Suppose we need the band gap of AlInAs2 (P-4m2) to be 1.45 eV, within 0.06 eV. Calculations with HSE06+D3(BJ) in the unnamed plane-wave code tell us which share of As replaced by P achieves this. These calculations start from structures previously relaxed with PBE. Calculations are available only at the following settings: 0, 25, 50, 75 and 100 %.

The first run, at 50 %, gives 1.67 eV.

The value is too high, and the direction to move is not yet known, so a second run follows at 25 %. It yields 1.48 eV.

This is within the tolerance, so the search ends here after two runs.